**Tuning the lattice parameter a of NaSn2BiO6 (P4mm) by pressure**

Using VASP with PBE, we searched for the pressure that brought the lattice parameter a of NaSn2BiO6 (P4mm) to 5.80 Å, within a tolerance of 0.01 Å. Only the settings 0, 1.5, 3 and 4.5 GPa were available for the calculations.

At 0 GPa, the initial run resulted in 5.82 Å. It is known that pressure usually shortens the lattice parameters. As the current value was too high, 1.5 GPa was tried next and yielded 5.79 Å. This met the target of 5.80 Å within the tolerance, completing the search after two runs.